### Controlling the band gap of AlCuTe2 (single layer) through the strain along the line at right angles to a shortest lattice vector under uniaxial stress

We searched for the strain along the line at right angles to a shortest lattice vector under uniaxial stress that brought the band gap of AlCuTe2 (single layer) to 0.827 eV, within 0.030 eV, using optB88-vdW calculations performed with CP2K 2026.2. The grid of settings comprised 0, +1.5, +3 and +6 % only.

The initial setting was 0 %, giving 0.987 eV. The starting run was made at the end of the available range, and its value was too high. Only settings on one side were left, and +1.5 % was tried next. It gave 0.839 eV. This agreed with the target of 0.827 eV within the tolerance, and no more runs were needed after two runs.